## LiSbSe2 (single layer): reaching a target maximum zone-centre phonon frequency without LO shift by varying the biaxial strain in its plane

The task is to find the biaxial strain in its plane at which LiSbSe2 (single layer) has a maximum zone-centre phonon frequency without LO shift of 273.90 cm⁻¹. A deviation of 0.80 cm⁻¹ is allowed. Each run uses PBEsol in VASP. Settings in between cannot be run. The allowed settings are -1, 0, +1 and +2 %.

We begin with 0 %. This gives 275.48 cm⁻¹. The result is above the target. We do not yet know the direction. A second run at +1 % gives 280.87 cm⁻¹.

The result moved away from the target. We therefore try -1 %, in the other direction. The result is 271.26 cm⁻¹. The target, 273.90 cm⁻¹, falls between the results for -1 % and 0 %. No setting lies between these two. Neither result is close enough. The best available is 0 %, which gives 275.48 cm⁻¹. Linear interpolation puts the target at about -0.4 %.